This search asks which of 13 crystals with the Heusler structure has a Fermi velocity of 3.40 ×10⁵ m/s to within 0.30 ×10⁵ m/s. Candidates are calculated one by one with AM05, using Quantum ESPRESSO. The structures used here come from an earlier relaxation with PBEsol. We already know the mean atomic mass of all candidates. It is listed here.

| candidate | mean atomic mass (u) |
|---|---|
| GaFeCo2 | 60.86 |
| BeCo2Si | 38.74 |
| GaFe2Ru | 70.62 |
| Fe2RuPb | 104.99 |
| MnGaCo2 | 60.63 |
| CrCo2Si | 49.49 |
| NiCu2Sn | 76.12 |
| Cu2PdSn | 88.06 |
| ZrGaCo2 | 69.70 |
| Cu2AgSn | 88.42 |
| CrGaCo2 | 59.90 |
| CoCu2Sn | 76.18 |
| VCo2Si | 49.22 |

The choice is guided by a trend seen in earlier results for crystals with the Heusler structure: a higher mean atomic mass mostly means a higher Fermi velocity.

First we calculate CrCo2Si and obtain 1.72 ×10⁵ m/s.

The result is below the target. Next is CrGaCo2, with a higher mean atomic mass of 59.90 u, which gives 1.23 ×10⁵ m/s.

This goes against the rule of thumb, since CrGaCo2 moved away from the target. The mean atomic mass is clearly not the only factor, and the search goes on. Since the value is too low, we move to GaFe2Ru, which has a higher mean atomic mass (70.62 u). The result is 2.37 ×10⁵ m/s.

A straight line through the last two results puts the target at a mean atomic mass of about 80.31 u. Of the crystals left, CoCu2Sn comes nearest, at 76.18 u, and gives 3.66 ×10⁵ m/s.

This is the crystal we were after, which ends the search after four runs.